The aim is a lattice parameter a of 5.022 Å for Cu2AgPd3Sn2 (Pm), within 0.020 Å. The share of Pd replaced by Au required is searched for with PBE in GPAW. Calculations are available for 0, 33.3, 66.7 and 100 % only.

Starting at 100 %, a value of 5.348 Å is obtained. Since the value at the extreme setting was already too high, the search is limited to the settings on one side. 33.3 % is tried next and gives 5.149 Å. The change was in the right direction but too small. A run further on, at 0 %, gives 5.018 Å. This is within the tolerance, and the search is ended.

For reference, the runs are collected below in chronological order.

```
share replaced (%)	a (Å)
100	5.348
33.3	5.149
0	5.018
```